Which of 12 crystals of two elements has a maximum zone-centre phonon frequency without LO shift of 368 cm⁻¹, within 10 cm⁻¹? This is found by calculations with rev-vdW-DF2 in CP2K, one candidate at a time.

The mean atomic mass of each candidate is available beforehand. It is shown here.

<table>
<tr><th>candidate</th><th>mean atomic mass (u)</th></tr>
<tr><td>TaAg (P4/nmm)</td><td>144.41</td></tr>
<tr><td>SiGe3 (P-4m2)</td><td>61.49</td></tr>
<tr><td>YN (rock salt)</td><td>51.46</td></tr>
<tr><td>TiS2 (CdI2 type)</td><td>37.33</td></tr>
<tr><td>TiW (P2_1/m)</td><td>115.85</td></tr>
<tr><td>TaPd3 (Cu3Au type)</td><td>125.05</td></tr>
<tr><td>K3Bi (Fm-3m)</td><td>81.57</td></tr>
<tr><td>LaPb3 (Cu3Au type)</td><td>190.13</td></tr>
<tr><td>GePb (wurtzite)</td><td>139.91</td></tr>
<tr><td>AlW (Cmmm)</td><td>105.41</td></tr>
<tr><td>CuBr (zinc blende)</td><td>71.72</td></tr>
<tr><td>CoGe (P2_13)</td><td>65.78</td></tr>
</table>

It has been found for crystals of two elements that, where the mean atomic mass is higher, the maximum zone-centre phonon frequency without LO shift is mostly lower. This guides the search.

1. First, CoGe is calculated. The result is 289 cm⁻¹.
2. Too low a value is found. Next comes YN, whose mean atomic mass is lower, at 51.46 u. The result is 186 cm⁻¹.
3. Against the rule of thumb, YN led away from the target. Clearly, the mean atomic mass does not decide everything. Further candidates are tried. Since the value lies below the target, TiS2 is chosen for its lower mean atomic mass of 37.33 u. Its result is 365 cm⁻¹.

The target of 368 cm⁻¹ is met by this crystal. The search stops here.